Task: find the pressure that gave NbMoN2 (P-6m2) a volume per atom of 10.23 Å³, to within 0.01 Å³. The calculations were done with r2SCAN in VASP. Runs could be carried out only at 0, 2.5, 5, 7.5 and 10 GPa, so the search was restricted to these settings.

The search started with a run at 0 GPa, which gave 10.41 Å³.
Given a value that was too high, and given that pressure lowers the volume per atom, the search moved to 2.5 GPa. The calculation returned 10.33 Å³.
From the last two runs, a linear estimate put the target at about 5.6 GPa. The nearest setting we could use was 5 GPa. It gave 10.26 Å³.
The result had moved towards the target without reaching it, so 10 GPa was tried next, with 10.12 Å³ as the result.
The target lay between the results at 5 GPa and 10 GPa, so the next run was made at 7.5 GPa, between the two. It gave 10.19 Å³.
We found that the target of 10.23 Å³ fell between the results for 5 GPa and 7.5 GPa, which were adjacent settings. Neither was within the tolerance. The best available setting was therefore 5 GPa, with 10.26 Å³, and a straight line between the two results suggested about 6.1 GPa.